We search 15 crystals of space group Imm2 for a Debye temperature of 555.54 K within 20.00 K, calculating each candidate separately with PET-OMat-S in UPET 0.3.1. The table below shows the mean nearest-neighbour distance of each candidate, as found in earlier calculations.

| candidate | mean nearest-neighbour distance (Å) |
|---|---|
| Ga5AsP3N | 2.296 |
| Mg3TeSeS | 2.586 |
| LaNdAl2Si2 | 2.711 |
| Si2Ge7Sn | 2.473 |
| Al5As2P3 | 2.403 |
| Ga3Sb2P | 2.494 |
| InFe6Pb5 | 2.699 |
| VWN2 | 2.126 |
| Ga2In3Sb4As | 2.728 |
| AlGa4AsP4 | 2.397 |
| NiPdPtSi6 | 2.402 |
| SiGe8C | 2.355 |
| Si2Ge3SnN8 | 1.929 |
| TaNbSb2 | 2.805 |
| Ta2W2CN3 | 2.206 |

Earlier results for crystals of space group Imm2 show that those with a larger mean nearest-neighbour distance mostly have a lower Debye temperature. This guides the choice among the candidates. First, we calculate Ga5AsP3N and obtain 413.87 K. That is too low, so the next candidate has a smaller mean nearest-neighbour distance: VWN2, at 2.126 Å. It gives 668.48 K. A linear estimate through the last two results gives a mean nearest-neighbour distance of about 2.201 Å for the target. Ta2W2CN3, at 2.206 Å, comes closest among those left and yields 556.82 K. With this result inside the tolerance, the search is complete.